The task: find which of 13 crystals of four elements reaches a volume per atom of 22.21 Å³, within 0.50 Å³, calculating one candidate at a time with PBE+D3(BJ) in GPAW. The candidates and their known mean atomic mass are as follows:

```
candidate    structure  mean atomic mass (u)
AlAuSeS           P3m1                 83.75
ScCuCl2F2         P4mm                 36.23
AgHgIBr           P3m1                128.82
CuSbCl2F2       Pmn2_1                 49.03
AlInTeSe            Pm                 87.09
Ti3WSe5S3           Pm                 68.21
NbMo3Te4Se4       P3m1                100.59
TiPdMoS6            Cm                 49.18
W3SnSe5S3         P3m1                 96.77
CaCdAsCl         P-6m2                 65.72
InSb3Te5Se          Pm                119.71
ScNbTe2Se2       P-6m2                 91.83
AlAuPI             R3m                 95.46
```

Earlier results for crystals of four elements show that those with a higher mean atomic mass mostly have a larger volume per atom. This guides the choice.

1. First comes W3SnSe5S3, which gives 19.99 Å³.
2. That is too low, so a crystal with a higher mean atomic mass comes next: NbMo3Te4Se4, with 100.59 u. It gives 22.05 Å³.

This crystal is the one looked for, found after two runs.